Finding the share of Sn replaced by Si at which SnC (zinc blende) reaches a given mean nearest-neighbour distance

I looked for the share of Sn replaced by Si at which the mean nearest-neighbour distance of SnC (zinc blende) comes to 1.8744 Å, within 0.0200 Å, using r2SCAN in VASP. Settings other than 0, 25, 50, 75 and 100 % cannot be run.

Starting at 25 % gives 2.0220 Å. Since the result is too high and a single run shows no direction, I ran 50 % next. It gives 1.9847 Å. The value moved toward the target but did not reach it. At 75 %, further along, it is 1.9397 Å. Right direction, too short a step. Going further, to 100 %, gives 1.8859 Å. This lies within the tolerance of the target, which ends the search.